Biaxial strain in the (0001) plane as a control on the volume per atom of ZrHfTi2S8 (P3m1)

The question here concerns ZrHfTi2S8 (P3m1): for what biaxial strain in the (0001) plane is its volume per atom equal to 22.2 Å³, within 0.1 Å³? I address it with PET-MAD-S 1.6+D3(BJ), as implemented in UPET 0.3.1. Calculations are available only at the following settings: 0, +1.5, +3 and +4.5 %.

The first run, at +1.5 %, gives 21.3 Å³.

The search has so far produced a value that is too low. As stretching a crystal usually gives it more volume, the setting to try next is +3 %. Its result is 21.8 Å³.

Drawing a straight line through the two most recent points, I expect the target at about +4.2 %. The nearest setting I can use is +4.5 %, giving 22.2 Å³.

That is close enough to 22.2 Å³, and the search is complete.